Using UPET 0.3.1 with PET-OMAD-S, the transverse speed of sound was computed candidate by candidate to find which of 13 crystals that contain silicon comes to 6.846 km/s within 0.090 km/s. Below, the candidates are listed together with their mean atomic mass, which is known beforehand.

| candidate | structure | mean atomic mass (u) |
|---|---|---|
| NbWSi3Ge | Amm2 | 72.27 |
| ZrTiV2Si8 | C222 | 38.80 |
| Ti2SiGe | C2/m | 49.11 |
| TiVSi2 | Cmmm | 38.74 |
| Si7Ge3C4 | Cm | 33.04 |
| MgSiGe | R3m | 41.67 |
| ZrTiPd2Si4 | Pm | 58.03 |
| Si4Ge5Sn | Cm | 59.42 |
| Ba3Al3SiGe2H3 | R3 | 55.78 |
| Si7GeC8 | Pm | 22.83 |
| W3Si | Pm-3n | 144.90 |
| ZrHfSi4 | P-1 | 63.68 |
| ZrPd4Si | P-6 | 90.83 |

The choice of candidates was guided by earlier results for crystals that contain silicon, in which those with a higher mean atomic mass mostly show a lower transverse speed of sound. First in line is Si4Ge5Sn, yielding 2.952 km/s. Since the value is below the target, the next choice is Si7GeC8, whose mean atomic mass is lower at 22.83 u. The result is 6.897 km/s. Because this result lies within the tolerance, this crystal is the one sought, identified after two runs.